The question addressed here is at which biaxial strain in the (11-20) plane the minimum direct gap of ZnSiN2 (R3m) comes to 0.25 eV, allowing a deviation of 0.03 eV. Calculations with PBEsol, run in VASP, are used to answer it. The settings available for runs are 0, +1.5, +3 and +4.5 %, and each run uses exactly one of them.

At 0 %, the starting point, the calculation yields 0.68 eV.

The search began at one end of the settings, where the result turned out too high. Only one direction was left open after that, and the following run, at +1.5 %, gave 0.53 eV.

According to a linear estimate based on the last two runs, the target is reached at about +4.3 %. The nearest available setting is +4.5 %, where the result is 0.19 eV.

The target now lies between the results at +1.5 % and +4.5 %, so the next run is at +3 %, between the two, and gives 0.36 eV.

Although the target of 0.25 eV lies between the results of +3 % and +4.5 %, which are neighbours among the available settings, neither result is within the tolerance, so no setting was found. Of the two, +4.5 % is closer, at 0.19 eV, and a straight line through both results reaches the target near +4.0 %.

All of the runs discussed so far are collected in the following table, in the order in which they were made.

| strain (%) | minimum direct gap (eV) |
|---|---|
| 0 | 0.68 |
| 1.5 | 0.53 |
| 4.5 | 0.19 |
| 3 | 0.36 |